At which strain along [11-20] under uniaxial stress does the density of W3MoSe5S3 (P3m1) come to 8.37 g/cm³, within 0.01 g/cm³? To answer this, SevenNet-l3i5+D3(BJ) calculations are run in SevenNet at several settings. The set of settings for which runs can be carried out is fixed to -3, -2, -1 and 0 %.

At 0 %, the first calculation gives 8.29 g/cm³. Because stretching a crystal usually lowers its density, and the value so far is too low, the workflow moves to -2 %. This run gives 8.37 g/cm³. This result is within the tolerance, so the search ends here.